The question here is which of 9 crystals of space group P3m1 that contain carbon has a minimum direct gap of 3.5 eV, within 0.1 eV. The minimum direct gap is calculated for one candidate at a time with PBE in CP2K.

For each candidate, the volume per atom is known from previous calculations. The values are as follows.

| candidate | volume per atom (Å³) |
|---|---|
| ZrSi4C5 | 11.6 |
| Sn2PbC3 | 17.7 |
| Si4PbC5 | 12.0 |
| Si2PbC3 | 13.2 |
| SiPbC2 | 14.6 |
| Si2GeC3 | 11.4 |
| SiC5 | 7.3 |
| Ge2PbC3 | 14.6 |
| ZrSi5C6 | 11.4 |

For crystals of space group P3m1 that contain carbon, a larger volume per atom has mostly been found together with a smaller minimum direct gap in earlier results. The search uses this to decide which candidate to calculate next. Starting the search, ZrSi5C6 is calculated first and gives 0.7 eV. This is too low, so the next candidate should have a smaller volume per atom. The choice is SiC5, whose volume per atom is 7.3 Å³, and it gives 3.5 eV. Since the result lies within the tolerance around the target of 3.5 eV, this crystal is the one sought, and the search is complete.